### Finding the biaxial strain in the (100) plane at which SiGe4 (C2/m) reaches a target in-plane stress

We now ask at which biaxial strain in the (100) plane the in-plane stress of SiGe4 (C2/m) reaches -1.4 GPa, to within 0.3 GPa, and we answer this with calculations using Tersoff in LAMMPS. We should keep in mind that runs are possible only at -1.6, -0.8, +0.8 and +1.6 %.

The search opens with a run at -1.6 %, which gives -3.0 GPa. We know that more stretching needs more tensile stress. With the current value too low, this points us toward -0.8 %, and the run there gives -1.5 GPa. The result therefore lies close enough to the target of -1.4 GPa, and we stop after two runs.